Which of 11 crystals that contain nitrogen has a density of 4.4 g/cm³, within 0.3 g/cm³? We calculated the density with PET-MAD-S 1.6 in UPET, one candidate at a time. For all candidates, the mean atomic mass is known in advance, as listed below.

\begin{tabular}{lrr}
\hline
candidate & structure & mean atomic mass (u) \\
\hline
LiCSN & P6\_3mc & 16.3 \\
LaCuNCl & R3m & 63.0 \\
TaMoCN & P-6m2 & 75.7 \\
Al2GaB3N6 & P31m & 20.0 \\
YAlGaN3 & P2\_1 & 37.9 \\
Al2Ga4P3N3 & Pm & 39.0 \\
Hf2TiN3 & P-3m1 & 74.5 \\
Pb2IN & R-3m & 138.8 \\
TaNb2N3 & P-6m2 & 68.1 \\
Zr4HfCN4 & Imm2 & 61.1 \\
ScGaN2 & P2/m & 35.7 \\
\hline
\end{tabular}

Earlier results for crystals that contain nitrogen show that those with a higher mean atomic mass mostly have a higher density. This trend was used to guide the choice among the candidates.

The search started with LiCSN, whose density comes out as 1.3 g/cm³.

With the value below the target, the search moved to Al2Ga4P3N3, a crystal with a higher mean atomic mass (39.0 u), which gives 4.3 g/cm³.

The result lies within the tolerance, and this crystal is therefore the one sought.